A maximum zone-centre phonon frequency without LO shift of 715.56 cm⁻¹, with a tolerance of 20.00 cm⁻¹, is to be found among 8 crystals of two elements. Each candidate is calculated separately with optB88-vdW in VASP 6.6.1.

The following table lists the previously calculated mean nearest-neighbour distance of each candidate.

<table>
<tr><th>candidate</th><th>structure</th><th>mean nearest-neighbour distance (Å)</th></tr>
<tr><td>WMo</td><td>CsCl type</td><td>2.749</td></tr>
<tr><td>NbGe2</td><td>I4/mmm</td><td>2.786</td></tr>
<tr><td>MoO2</td><td>R3m</td><td>2.041</td></tr>
<tr><td>Sb2Se3</td><td>R-3m</td><td>2.872</td></tr>
<tr><td>K3Bi</td><td>Fm-3m</td><td>3.698</td></tr>
<tr><td>HfN</td><td>zinc blende</td><td>2.123</td></tr>
<tr><td>TiMo</td><td>Cmmm</td><td>2.655</td></tr>
<tr><td>BN</td><td>P-6m2</td><td>1.449</td></tr>
</table>

For crystals of two elements, earlier results show that a larger mean nearest-neighbour distance mostly goes with a lower maximum zone-centre phonon frequency without LO shift. This was used to guide the choice.

Starting with Sb2Se3, a value of 199.03 cm⁻¹ is found.

Too low a value is obtained, so the search moves to a smaller mean nearest-neighbour distance. MoO2, at 2.041 Å, gives 701.88 cm⁻¹.

With the target of 715.56 cm⁻¹ matched within tolerance, the search ends at this crystal after two runs.